Finding the biaxial strain in the (0001) plane that gives MoSeS (P-6m2) the wanted band gap

The question is simple to state: what biaxial strain in the (0001) plane gives MoSeS (P-6m2) a band gap of 0.80 eV, to within 0.03 eV? Calculations with HSE06 in PySCF provide the answer. The crystal structures used here had already been relaxed with PBE+D3(BJ). I can only run the calculation at the following settings: -0.8, 0, +0.8 and +1.6 %.

I start with a run at 0 % and obtain 1.05 eV.
The value is too high. With only one run I cannot tell in which direction to move, so I try −0.8 % next and obtain 1.23 eV.
From the last two runs, a straight line suggests about +1.11 %. I take +0.8 %, the nearest available setting, which gives 0.87 eV.
Going in the same direction, I try +1.6 % next, since the last step did not go far enough. It gives 0.71 eV.
Neither +0.8 % nor +1.6 % gives a result within the tolerance, although the target of 0.80 eV lies between them and no setting is available in between. The closest is +0.8 % with 0.87 eV. Interpolating linearly, I estimate that the target is reached at about +1.15 %.